One candidate at a time, SevenNet-l3i5 runs in SevenNet look for a crystal among 12 crystals that contain carbon with a maximum zone-centre phonon frequency without LO shift of 805.70 cm⁻¹, within 20.00 cm⁻¹.

Earlier calculations give the mean nearest-neighbour distance of each candidate:

```
candidate            mean nearest-neighbour distance (Å)
Ca2Sc2As2C (P-6m2)                                2.6065
Mo3SiC4 (P-43m)                                   1.9045
Zr3Ti3In2C2 (P-4m2)                               2.3643
TaCrCN (R3m)                                      2.0639
ZrNbC (R3m)                                       2.2347
Ti2Cr2C3 (C2/m)                                   1.9984
Zr2NbCN2 (I4mm)                                   2.2374
Nb2WCN2 (P-6m2)                                   2.1852
La6ZnSiC2 (P4/mmm)                                2.7846
In2Pt10SeC (Pmmm)                                 2.5167
BaNa4CS (P-6m2)                                   2.7294
VWC (P3m1)                                        2.0704
```

Among crystals that contain carbon, those whose mean nearest-neighbour distance is larger have mostly shown a lower maximum zone-centre phonon frequency without LO shift in earlier results. The search uses this as a guide.

Zr3Ti3In2C2 comes first. Its maximum zone-centre phonon frequency without LO shift is 562.55 cm⁻¹. The result is too low. Next comes Mo3SiC4, whose mean nearest-neighbour distance is smaller (1.9045 Å). It gives 804.47 cm⁻¹. That matches the target of 805.70 cm⁻¹, so this is the crystal sought, found after two runs.